Problem: which of the 10 sheets that contain selenium has an effective hole mass of 0.22 mₑ, to within 0.03 mₑ? The effective hole mass is calculated with LDA in SIESTA, one candidate at a time. The geometries used here come from relaxations with PBE+D3(BJ).

The following table lists the minimum direct gap for each candidate, taken from earlier calculations.

```
candidate	form	minimum direct gap (eV)
Ga5InSe4S2	2 layers	1.482
GeSn3Se7S	single layer	0.518
Sn2SeS3	single layer	1.027
Sb2Se3	4 layers	0.805
WMoSe3S	4 layers	0.826
W2SeS3	single layer	1.836
PtSnSe2S2	single layer	1.169
WMoSeS3	2 layers	1.311
Hf2SeS3	single layer	0.787
Sb2Te2Se	single layer	0.891
```

Among sheets that contain selenium, a larger minimum direct gap has mostly gone with a larger effective hole mass in earlier results, and we use this to choose.

1. Starting with Ga5InSe4S2, the calculated effective hole mass is 3.52 mₑ.
2. Too high, so Hf2SeS3 is tried next, with its smaller minimum direct gap of 0.787 eV. Result: 0.20 mₑ.

This crystal therefore meets the requirement, which ends the search.